## Search over biaxial strain in the (0001) plane for a target density in MgZnO2 (P3m1)

The target is a density of 4.07 g/cm³ for MgZnO2 (P3m1), with a tolerance of 0.01 g/cm³. We vary the biaxial strain in the (0001) plane and compute each setting with PBE in VASP. Runs are possible only at 0, +1.2, +2.4 and +3.6 %, and the search therefore stays within this set.

The first run, at +3.6 %, gives 4.02 g/cm³. The current value is too low. Since stretching a crystal usually lowers its density, the search moves to +1.2 %, which gives 4.07 g/cm³. The result meets the target of 4.07 g/cm³ within the tolerance, so the search stops here.